Search over number of layers for a target band gap in ZnGeBr6 (R3)

For ZnGeBr6 (R3), we vary the number of layers until the band gap matches 1.29 eV within 0.01 eV. All runs use PBE+D3(BJ) in GPAW. The available settings are limited to 1, 2, 3 and 5 layers.

A first run at 2 layers gives a value of 1.40 eV. This is too high, and a single run does not show which way to go, so we add a run at 5 layers. It gives 1.28 eV. This lies within the tolerance of the target, and the search ends here.